**Searching among crystals that contain titanium for a crystal with a given density**

Question: which of these 11 crystals that contain titanium reaches a density of 6.964 g/cm³, within 0.100 g/cm³? I answer it by calculating candidates one by one with PET-OMAD-S in UPET.

The mean atomic mass of each candidate is already known and listed below.

| candidate | structure | mean atomic mass (u) |
|---|---|---|
| ZrTi6N7 | C2/m | 34.03 |
| TiSn5N8 | F-43m | 53.82 |
| BaTi2PbO6 | Amm2 | 53.63 |
| TiNbC2 | P-6m2 | 41.20 |
| TiTaRh6 | Fm-3m | 105.78 |
| HfTi3B8 | P6/mmm | 34.05 |
| Ti2NbVSi4 | Pmmm | 43.99 |
| TiMo2Si6 | C222 | 45.36 |
| TiZnO3 | R-3 | 32.25 |
| Zr2TiNiSi4 | Pm | 50.17 |
| PbTiO3 | R3m | 60.61 |

Among crystals that contain titanium, a higher mean atomic mass has mostly gone with a higher density in earlier results, and this guides my choice. For PbTiO3, my first candidate, I obtain 8.168 g/cm³. To bring the value down I need a lower mean atomic mass, so I calculate Zr2TiNiSi4 (50.17 u) and find 5.354 g/cm³. A linear estimate from the last two results gives a mean atomic mass of about 56.14 u. The closest remaining candidate is TiSn5N8 (53.82 u), which yields 6.982 g/cm³. This crystal is the answer, and I need no further candidates.